**Reaching a target volume per atom in Zn2SeS (R3m) by adjusting the strain along [0001] under uniaxial stress**

For Zn2SeS (R3m), the aim is a volume per atom of 21.49 Å³, within 0.01 Å³. The strain along [0001] under uniaxial stress is varied, and each setting is calculated with Stillinger-Weber in LAMMPS 22 Jul 2025. The accessible settings are limited to -0.8, 0, +0.8 and +1.6 %.

The search begins at 0 %, which yields 21.43 Å³. Because stretching a crystal usually gives it more volume, the search can respond to a value that is too low in a definite way. It continues with +0.8 %. That run gives 21.48 Å³. The target of 21.49 Å³ is thus met within the tolerance. The search ends after two runs.